To find the share of S replaced by Te at which the density of NbAg3S4 (P-43m) comes to 5.8 g/cm³ (within 0.1 g/cm³), I ran PET-OMAD-S calculations in UPET 0.3.1. Settings other than 0, 25, 50 and 75 % could not be run, so only those values are covered.

First try: 25 %, which gives 4.9 g/cm³. To see which way to go from a value that is too low, a second run at 50 % is needed. It gives 5.4 g/cm³. The last two results, joined by a straight line, hit the target at roughly 70 %. So next is 75 %, giving 5.8 g/cm³. That is within tolerance of the target, so the search stops here.